At what pressure does the volume per atom of NiPb2N2 (I4/mmm) come to 15.4 Å³? A result within 0.1 Å³ is accepted, and each run is made with rev-vdW-DF2 in VASP 6.6.1. Calculations can be carried out at the following settings only: 0, 4, 8 and 12 GPa.

At 0 GPa, the calculation yields 17.4 Å³. The next setting is fixed by the observation that pressure lowers the volume per atom. As the present value is too high, the run is made at 4 GPa. It gives 16.3 Å³. If the last two points are joined by a straight line, the target is met at roughly 7.3 GPa. At 8 GPa, the nearest setting that can be used, the result is 15.4 Å³. This is within the tolerance, and the search is ended.